This section searches 12 films that contain sulfur for a maximum atomic spin moment of 2.071 μB, with a tolerance of 0.300 μB. Each candidate is calculated in turn with PBEsol using VASP.

The following table reports the mean nearest-neighbour distance of each candidate from earlier calculations.

```
candidate,crystal structure,film,mean nearest-neighbour distance (Å)
CeBiS2O(100),P4/nmm,8.0 Å,2.4564
TlNi2SO(101),–,"7 Å, O at the surface",2.1248
MgNi4S6(0001),R-3,5.3 Å,2.2535
Ce2SO2(11-20),P-3m1,3.9 Å,2.2809
CsTmS2(11-20),R-3m,4.0 Å,2.7945
V2Te2S(11-20),P-6m2,7.5 Å,2.4101
NaGdSeS(11-20),R3m,4.1 Å,2.6421
Gd2SO2(0001),–,"12 Å, S at the surface",2.4384
RbGdS2(11-20),R-3m,6.1 Å,2.8099
SmS(001),rock salt,5.7 Å,2.8164
NaPrS2(11-20),R-3m,4.1 Å,2.6405
Mn3Ni2S5(001),–,"12 Å, Ni at the surface",2.2745
```

For films that contain sulfur, earlier results indicate that the mean nearest-neighbour distance and the maximum atomic spin moment mostly rise together: a larger mean nearest-neighbour distance tends to accompany a larger maximum atomic spin moment. The choice of candidates follows this.

First, CeBiS2O(100) is calculated, giving a maximum atomic spin moment of 0.617 μB. To raise the value, the next candidate is NaPrS2(11-20), with a larger mean nearest-neighbour distance of 2.6405 Å. Its result is 1.927 μB. The crystal therefore meets the requirement, and no further candidate is examined.